Finding the biaxial strain in the (0001) plane that gives AlBiO3 (R3c) a target mean nearest-neighbour distance

Using r2SCAN in VASP 6.6.1, the biaxial strain in the (0001) plane was adjusted from run to run to bring the mean nearest-neighbour distance of AlBiO3 (R3c) to 1.9739 Å, within 0.0010 Å. The available settings are limited to -2, -1, 0, +1 and +2 %.

A first calculation at 0 % returns 1.9632 Å. The current value is too low, and stretching a crystal usually moves its atoms apart. The search therefore continued with +1 %, which produced 1.9701 Å. The last two runs, joined by a straight line, point to about +1.6 %. Taking the nearest available setting, +2 %, gives 1.9769 Å. The search ends without a match. The target of 1.9739 Å lies between the results for +1 % and +2 %, which are neighbours among the available settings, yet both are outside the tolerance. +2 % comes closest with 1.9769 Å. Interpolating linearly gives roughly +1.6 %.